At what share of Te replaced by Bi does the lattice parameter c of ZnCdTe2 (P-4m2) reach 6.590 Å, to within 0.010 Å? We answer this with calculations using PBEsol in VASP. Only the settings 0, 6.25, 12.5 and 25 % are open to calculation, and no values in between can be tried.

At 6.25 %, the starting point, the result is 6.345 Å. We are below the target, and one run cannot show the way. A second run, at 12.5 %, gives 6.406 Å. The last two points, joined by a straight line, reach the target at about 31.4 %. At 25 %, the nearest setting, the result is 6.595 Å. This is within the tolerance, and the search ends here after three runs.

All of these runs are gathered in the table that follows, listed in the order in which they were done.

| share replaced (%) | c (Å) |
|---|---|
| 6.25 | 6.345 |
| 12.5 | 6.406 |
| 25 | 6.595 |